## Which share of Ga replaced by In gives GaCuO2 (R-3m) the mean nearest-neighbour distance I want

At which share of Ga replaced by In does the mean nearest-neighbour distance of GaCuO2 (R-3m) reach 1.881 Å, within 0.002 Å? I answered this with PBEsol calculations in Quantum ESPRESSO. Runs are possible at 0, 33.3, 66.7 and 100 % and at no other settings.

First run: 66.7 %, result 1.901 Å. Too high so far. With only one point the direction is unclear, so the second run is at 33.3 %, giving 1.890 Å. Drawing a straight line through the last two results puts the target near 6 %. So next is 0 %, giving 1.880 Å. That is close enough to 1.881 Å, so I ended the search here.